Crystals that contain nickel screened for a target mean nearest-neighbour distance

The question addressed here is which of 11 crystals that contain nickel reaches a mean nearest-neighbour distance of 2.432 Å, with a tolerance of 0.020 Å. It is answered by calculating the mean nearest-neighbour distance with PW91 in SIESTA 5.4.2, candidate by candidate. For all candidates, the mean atomic mass is available in advance, as shown below.

```
candidate	mean atomic mass (u)
Co2Ni4PtIrSi8 (Cm)	60.3
Ni2AuSn (Amm2)	108.3
MnCoNi5Pd (Pmm2)	64.2
CoNi4Si10 (Immm)	38.3
NiSi (Pnma)	43.4
ZnNiS2 (C2/m)	47.0
Ni4CuAuSn2 (R-3m)	91.6
InNiO3 (P6_3/mmc)	44.3
Fe2Ni (I4/mmm)	56.8
Ni2BrN (P3m1)	52.8
Al2NiRu (P4/mmm)	53.4
```

Previous results for crystals that contain nickel suggest that the mean nearest-neighbour distance is mostly larger when the mean atomic mass is higher, and the candidates are chosen accordingly. The initial calculation, for NiSi, returns 2.294 Å. Too low. The search turns to Co2Ni4PtIrSi8, whose mean atomic mass of 60.3 u is higher, and finds 2.322 Å. This lies below the target. With its higher mean atomic mass of 64.2 u, MnCoNi5Pd is calculated next and gives 2.525 Å. After three runs, the search is closed without a result. The rule used to select candidates, taken together with the values already computed, places the required mean atomic mass between 60.3 u and 64.2 u. No untried candidate lies in this range. Of the crystals examined, MnCoNi5Pd came nearest, with 2.525 Å.